The effective hole mass of Mg2Cd2HgTe5 (C2) is calculated at several values of share of Te replaced by Se with r2SCAN in the unnamed code, until it reaches 0.368 mₑ to within 0.010 mₑ. The settings open to calculation are limited to 0, 40, 60, 80 and 100 %.

A first run at 80 % yields 0.345 mₑ. The result falls short of the target, and a second point is needed to see which way to go. At 60 % the value is 0.320 mₑ. The last two runs, joined by a straight line, reach the target at approximately 98 %. The next run is therefore at 100 %, which gives 0.407 mₑ. The search stops here with no setting inside the tolerance. Between the neighbouring settings 80 % and 100 % the result passes 0.368 mₑ, and a straight line through the two results reaches it at roughly 87 %. The closest actual result is that of 80 %, 0.345 mₑ.